At what pressure does the lattice parameter b of CdFe4PbB4 (Cmmm) come to 12.824 Å, within 0.040 Å? Calculations with PET-OMat-S in UPET answer this. Values exist only at 0, 4, 8 and 16 GPa, with no intermediate settings.

A first calculation at 0 GPa yields 13.338 Å. The value so far is too high. Since pressure usually shortens the lattice parameters, the next run uses 4 GPa, which gives 13.082 Å. By a straight line through the two latest runs, the target lies at about 8.0 GPa, so 8 GPa is next, giving 12.852 Å. The target of 12.824 Å is thus met within the tolerance.

The runs are tabulated below in order of execution.

| pressure (GPa) | b (Å) |
|---|---|
| 0 | 13.338 |
| 4 | 13.082 |
| 8 | 12.852 |